Task: find, among 11 crystals of space group R3m, a crystal whose volume per atom is 21.342 Å³ (tolerance 0.400 Å³). Method: GFN1-xTB, program: tblite 0.8.0, one candidate per run. The candidates, with their known mean atomic mass:

```
candidate  mean atomic mass (u)
W4SeS7                       87
GaB3P2N2                     24
Al3Ga4P7                     41
B5As2P2N                     28
Ga4SbAsP4                    60
Al8As5P3                     43
AlB6P7                       22
TiSi4C5                      22
Ga5As2P2N                    57
TaSi4C5                      35
Al5As2P2N                    36
```

The choice is guided by earlier results for crystals of space group R3m: in these, a higher mean atomic mass mostly comes with a larger volume per atom.

The search begins with Ga4SbAsP4, which gives 23.650 Å³. To lower the result, Ga5As2P2N is taken next, with a lower mean atomic mass of 57 u. It gives 21.175 Å³. Ga5As2P2N meets the target with 21.175 Å³, after two runs.